Here we have 12 crystals of space group P4/mmm, and we want the one whose maximum zone-centre phonon frequency without LO shift is 381.4 cm⁻¹, within 20.0 cm⁻¹. We'll compute maximum zone-centre phonon frequency without LO shift candidate by candidate with PET-MAD-S 1.6 in UPET 0.3.1. Earlier calculations give us the bulk modulus for each candidate, listed here:

```
candidate  bulk modulus (GPa)
Sr6GeSN2                49.27
TiAl                   113.68
TaMoC2                 282.94
YAlN2                  174.99
InH2F                   64.29
TaVAl6                 129.88
LaYSb2                  56.12
CdSnSeS                 59.61
Y2Sc5GaN8              178.60
W3MoS12                115.80
LiAgCl2                 42.37
CsSrBrCl2               20.67
```

Looking at earlier results for crystals of space group P4/mmm, we see that a higher bulk modulus usually comes with a higher maximum zone-centre phonon frequency without LO shift. That tells us where to look. Starting with YAlN2, the result is 616.6 cm⁻¹. Too high. Next is TaVAl6, whose bulk modulus is lower at 129.88 GPa, and it gives 384.1 cm⁻¹. This one meets the target of 381.4 cm⁻¹ within the tolerance, which makes it the crystal we were after.